**TaN (P-62m): strain normal to the plane controlled by biaxial strain in the (0001) plane**

To locate the biaxial strain in the (0001) plane that brings the strain normal to the plane of TaN (P-62m) to -1.4 % (tolerance 0.2 %), we carried out a series of PBEsol calculations with VASP. Calculations are available only at the following settings: -3, -1.5, +1.5 and +3 %.

An initial calculation at -1.5 % yields 0.8 %. It is known that a crystal that is stretched in a plane usually gets thinner across it. As the value so far was too high, the search moved to +1.5 %, where the result was -0.7 %. Drawing a straight line through the two most recent runs gives an estimate of about +2.9 %. The nearest setting available is +3 %, which yields -1.3 %. This lies within the tolerance of the target value, and the search therefore stops here.